## Worked example: tuning the mean nearest-neighbour distance of NiAs (NiAs type) through the biaxial strain in the (0001) plane

The task in this exercise is to find the biaxial strain in the (0001) plane that brings the mean nearest-neighbour distance of NiAs (NiAs type) to 2.410 Å, to within 0.001 Å, using LDA as implemented in GPAW 26.7.0. Calculations are available only at the following settings: -2, -1, 0, +1 and +2 %.

We begin at 0 % and obtain 2.398 Å. Recall that stretching a crystal usually moves its atoms apart. The value so far being too low, the next run takes +1 %, and the result is 2.410 Å. This is within the tolerance, so the search ends.